Searching among crystals that contain tin for a crystal with a given density

I want to find, among 11 crystals that contain tin, one with a density of 8.57 g/cm³ within 0.20 g/cm³. Each candidate is calculated separately with PBEsol in VASP 6.6.1. Below is the mean atomic mass of every candidate, known before the search.

```
candidate     structure  mean atomic mass (u)
CrAgSnS4           P2/m                 58.12
HgSnSe2            R-3m                119.31
MgZnSnSe4          Aem2                 74.90
SnPb4TeS4           R3m                120.33
Ge4SnTeS4           R3m                 66.51
Hf5Ge2SnC2          R3m                118.04
Zr3Sn3N8           Imm2                 52.99
SnPbBi2Cl2O4       Amm2                 87.88
In3Au2PdSn6          Cm                129.76
SiGe2Sn3N8           Cm                 45.82
ScCuSn2O6          Amm2                 44.19
```

Among crystals that contain tin, a higher mean atomic mass has mostly gone with a higher density in earlier results, and this guides my choice.

I begin with CrAgSnS4 and get a density of 4.80 g/cm³.

Too low. I move to a higher mean atomic mass and choose In3Au2PdSn6 (129.76 u), which gives 8.66 g/cm³.

The result is within the tolerance, so this is the crystal I wanted.